Goal: find which of 15 films with (10-10) faces comes to an ionisation energy of 5.519 eV, within 0.060 eV. I ran PBEsol in the unnamed code, one candidate after another. I collected the band gap of the candidates from earlier calculations in this table:

| candidate | crystal structure | film | band gap (eV) |
|---|---|---|---|
| LiAgCl2(10-10) | R-3m | 6.4 Å | 1.287 |
| Mg3Zn2CdO6(10-10) | P31m | 5.0 Å | 2.095 |
| SrCa2F6(10-10) | P-3m1 | 6.8 Å | 6.078 |
| CdO(10-10) | wurtzite | 12.6 Å | 0.243 |
| Li2HCl(10-10) | R-3m | 3.8 Å | 3.341 |
| Al3In3SbAs3P2(10-10) | P31m | 6.2 Å | 0.833 |
| AlP(10-10) | wurtzite | 10.0 Å | 1.745 |
| GaN(10-10) | wurtzite | 13.8 Å | 1.621 |
| Mg3N2(10-10) | P6_3/mmc | 9.0 Å | 0.323 |
| MgZn2Cd3O6(10-10) | P31m | 15.2 Å | 0.734 |
| InAs(10-10) | wurtzite | 3.7 Å | 1.375 |
| Al4As3N(10-10) | – | 14 Å, N at the surface | 0.911 |
| Al4SbAs3(10-10) | – | 14 Å, Sb at the surface | 0.615 |
| Ge3Sn(10-10) | P-3m1 | 7.2 Å, H-capped | 0.579 |
| AlGaInAs3(10-10) | P6_3mc | 7.1 Å | 0.885 |

Earlier results for films with (10-10) faces show that those with a larger band gap mostly have a higher ionisation energy. I used this to guide the choice.

The search starts at SrCa2F6(10-10), whose ionisation energy is 7.591 eV. Above the target, so I went to a smaller band gap. Li2HCl(10-10) (3.341 eV) gives 5.534 eV. This is the crystal I was looking for, so the search ends here.